Goal: a strain normal to the plane of 1.38 % (tolerance 0.30 %) for Fe2CoNi (P4/mmm), by adjusting the biaxial strain in the (001) plane. Method: PET-OMat-S in UPET. Only the settings -2, -1, +1 and +2 % are open to me for calculations.

Starting point: -2 %, result 3.05 %. So far the result is too high. It is known that a crystal that is stretched in a plane usually gets thinner across it. On that basis I continued with +1 %, which gave -1.08 %. A straight line through the last two runs reaches the target at about -0.8 %. The nearest available setting is -1 %, which gave 1.33 %. The result lies within the tolerance of the target, so no further runs are needed.

The following table gives each run I performed, in the order in which it was done.

```
strain (%),normal strain (%)
-2,3.05
1,-1.08
-1,1.33
```